## Picking a crystal from crystals that contain iron by its Debye temperature

Which of 13 crystals that contain iron has a Debye temperature of 519.4 K, within 10.0 K? We calculate the Debye temperature one candidate at a time with MACE-MPA-0 in MACE. Here are the candidates with their known mean atomic masses:

<table>
<tr><th>candidate</th><th>structure</th><th>mean atomic mass (u)</th></tr>
<tr><td>FeNi8Pt7</td><td>Fmmm</td><td>118.18</td></tr>
<tr><td>FeCoNi2</td><td>Pmm2</td><td>58.04</td></tr>
<tr><td>La3Al2FeO9</td><td>P4/mmm</td><td>44.70</td></tr>
<tr><td>MnFeNi3Pd3</td><td>P2/m</td><td>75.77</td></tr>
<tr><td>TiFe2Co2Ni7</td><td>P-4m2</td><td>57.36</td></tr>
<tr><td>Fe4Pd</td><td>R-3m</td><td>65.96</td></tr>
<tr><td>FeNi2Mo</td><td>Pmmm</td><td>67.30</td></tr>
<tr><td>MnFeNi9Pt</td><td>P4mm</td><td>69.51</td></tr>
<tr><td>NdFe3B4</td><td>Pm</td><td>44.38</td></tr>
<tr><td>MnFePd3Pt3</td><td>P2/m</td><td>126.91</td></tr>
<tr><td>KFeNiAs2</td><td>I-4m2</td><td>60.70</td></tr>
<tr><td>La2AlFeO6</td><td>Fm-3m</td><td>45.66</td></tr>
<tr><td>FeRu</td><td>P4/nmm</td><td>78.46</td></tr>
</table>

The choice is guided by earlier results for crystals that contain iron, where a higher mean atomic mass mostly went along with a lower Debye temperature. Candidate one: La2AlFeO6. Result: 563.9 K. The value is above the target. A higher mean atomic mass is therefore sought, and FeCoNi2 (58.04 u) is calculated next, giving 488.0 K. The linear estimate from the last two results points to a mean atomic mass near 52.92 u. The nearest remaining crystal is TiFe2Co2Ni7 (57.36 u), which gives 512.8 K. The value is within the tolerance, so the search ends with this crystal after three runs.